Finding the thickness of a film with (11-20) faces that gives NbN (WC type) a chosen mean nearest-neighbour distance

Using SevenNet-0 in SevenNet, we look for the thickness of a film with (11-20) faces at which NbN (WC type) has a mean nearest-neighbour distance of 2.153 Å, give or take 0.002 Å. Calculations are available only at the following settings: 5.9, 7.3, 8.8 and 10.3 Å.

We start at 5.9 Å and obtain 2.129 Å.

With the first result too low and the first setting already at the edge of the range, there is only one direction left to search. Running 8.8 Å next gives 2.154 Å.

The result is within the tolerance, which ends the search.